Target for MnGa (P4/mmm): a net spin moment per atom of 1.43 μB, within 0.02 μB. I vary the thickness of a film with (110) faces and calculate each setting with PBE in SIESTA. My calculations are restricted to 3.8, 7.7, 11.5 and 15.3 Å, so the answer has to come from those runs.

At 15.3 Å the first run gives 1.39 μB.

Result of the first run too low, and that run used the extreme setting at its end of the range. So I can only move one way. 11.5 Å gives 1.44 μB.

The result matches the target of 1.43 μB closely enough, so I end the search.